Suppose we need Y2HfTiO7 (Cm) with a lattice parameter b of 3.717 Å, within 0.001 Å. Which pressure achieves this? Calculations with MACE-MPA-0 in MACE will tell. Calculations are available only at the following settings: 0, 2.5, 5 and 10 GPa.

A first calculation at 0 GPa returns 3.736 Å.

So far the result is too high. We know that pressure usually shortens the lattice parameters. Following that, the next run uses 5 GPa and yields 3.728 Å.

Next, a straight line through the two latest points suggests about 11.9 GPa. The nearest available choice, 10 GPa, yields 3.717 Å.

We have reached the target of 3.717 Å within the tolerance, so we stop.